At which pressure does the change in volume per atom of ZrSi3Ge2C2 (R3m) reach -5.7 %, within 0.4 %? PET-OMat-S calculations in UPET 0.3.1 answer this. You can run the calculation at 4, 8, 12 and 16 GPa, but at no other setting.

The run at 16 GPa comes first and returns -10.4 %. The first run used an end setting of the range and its result was too low, so only settings on one side remain. The next is 8 GPa, which gives -5.9 %. The result is close enough to -5.7 %, and the search ends here.